### Grüneisen parameter of SiGe (zinc blende) as a function of pressure

The aim here is to find the pressure at which SiGe (zinc blende) has a Grüneisen parameter of 0.67, give or take 0.01. Each run uses r2SCAN in VASP. The available settings are limited to 0, 1.5, 3, 4.5 and 6 GPa.

At 1.5 GPa, the first result is 0.63. That is below the target, and a single run does not show which way to move, so a second run is made at 3 GPa. It gives 0.58. A linear estimate from the last two runs points to about 0.3 GPa. The closest setting we can use is 0 GPa, and it gives 0.67. This is close enough to 0.67, and the search ends.